To establish the strain along [0001] under uniaxial stress at which the volume per atom of ZnCdSn2O6 (R3) equaled 12.96 Å³ to within 0.01 Å³, a series of PBE calculations was run in SIESTA. Only the settings 0, +1.2, +2.4 and +3.6 % were available for the calculations.

We started at +2.4 % and obtained 13.05 Å³. Because stretching a crystal usually gives it more volume and the last result was too high, the search proceeded to +1.2 %. This run gave 12.96 Å³. At +1.2 %, the 12.96 Å³ obtained met the target. The search required two runs.